The density of Nb3MoSeS7 (P3m1) as a function of biaxial strain in the (0001) plane

The aim is to find the biaxial strain in the (0001) plane that brings the density of Nb3MoSeS7 (P3m1) to 5.07 g/cm³, within 0.01 g/cm³. Each run is an LDA calculation in SIESTA. For reference, the available settings are 0, +0.5, +1 and +1.5 %, and no others.

The search starts at 0 %, with a result of 5.11 g/cm³.

So far the result is too high, and stretching a crystal usually lowers its density. The search therefore continues with +0.5 %, and the value becomes 5.07 g/cm³.

The value is now close enough to 5.07 g/cm³, and the search ends after two runs.